Among 10 crystals that contain magnesium, one with a minimum direct gap of 0.68 eV, within 0.10 eV, was sought. Each candidate was calculated in turn with HSE06 in VASP. The structures used here came from an earlier relaxation with PBE. For all candidates the mean atomic mass was known in advance:

```
candidate	structure	mean atomic mass (u)
BaMg2Sb2	P-3m1	85.9
SrMgTeSe	R3m	79.6
Mg2PCl	P3m1	28.8
MgCu2S2	P-4m2	43.1
MgHg2Te2Se	I-4m2	126.6
MgTiO3	P4mm	24.0
MgS	zinc blende	28.2
Mg2PI	P3m1	51.6
MgHgTeSe	Pmm2	107.9
Mg3PbS4	R3m	51.0
```

For crystals that contain magnesium, a higher mean atomic mass had mostly gone with a smaller minimum direct gap in earlier results, and this was used to decide which candidate to try.

For MgHgTeSe, the first candidate, the minimum direct gap came out as 1.10 eV. Being too high, the result pointed to a higher mean atomic mass. MgHg2Te2Se (126.6 u) was calculated next and gave 0.74 eV. That result was within the tolerance, and the search among the crystals ended with this one.